This search looks for the shear strain between [100] and [001] at which the band gap of Al2GaAs2P (Imm2) equals 1.235 eV, to within 0.020 eV. All runs are done with PBEsol in VASP. The available settings are 0, +2.25, +4.5 and +6.75 %, and no others can be run.

The first run, at +6.75 %, gives 0.929 eV. The first run used a setting at one end of the range, and its result was too low. Only settings on one side of it remain. The next run uses +2.25 % and gives 1.243 eV. That meets the target within the tolerance, so the search finishes with two runs.